The aim of this search is a shear modulus of 95.7 GPa within 2.0 GPa among 14 crystals that contain aluminium. The shear modulus of each candidate was calculated individually with SevenNet-l3i5 in SevenNet.

Each candidate's formation energy was already available from earlier calculations. I list them here.

| candidate | structure | formation energy (eV/atom) |
|---|---|---|
| Al2Co3Ru3 | P-6m2 | -0.14 |
| Al2Ga2InAs5 | Imm2 | -0.38 |
| Zr5Al2C3 | R-3m | -0.73 |
| MgAl2O4 | spinel | -2.98 |
| Al4In4SbAs3P4 | Cm | -0.34 |
| Sr2Li2AlSn | P6_3mc | -0.31 |
| Al3In2CuO8 | Cm | -2.13 |
| AlInBiP | P3m1 | -0.10 |
| AlGaAu | half-Heusler | -0.34 |
| Al4Ni3Pt | Pm | -0.72 |
| AlInCu2S4 | P-3m1 | -0.52 |
| Al3Cu5 | P-6m2 | -0.14 |
| ScZn2Al2InO8 | Pm | -2.38 |
| AlGa6As5P2 | Cm | -0.39 |

For crystals that contain aluminium, earlier calculations show that the shear modulus mostly falls as the formation energy rises: a higher formation energy usually comes with a lower shear modulus. This guided my choice.

The first candidate is AlGaAu, whose shear modulus comes out as 9.8 GPa. To raise the result, I turned to MgAl2O4, which has a lower formation energy of -2.98 eV/atom. Its result is 94.6 GPa. That is within the tolerance of the target, and I stopped the search at this crystal.